This search looks for the pressure at which Si (diamond) has a change in volume per atom of -6.86 %, within 0.30 %. Each run uses PBEsol in Quantum ESPRESSO. Runs are available only at 2, 4, 6 and 8 GPa.

The first run, at 4 GPa, gives -3.84 %. The value exceeds the target. With only one run the direction is unclear. At 2 GPa, the second run gives -2.02 %.

A straight line through the last two results meets the target near 7.3 GPa. The run at 8 GPa gives -7.05 %. The target of -6.86 % is reached within the tolerance. The search ends here after three runs.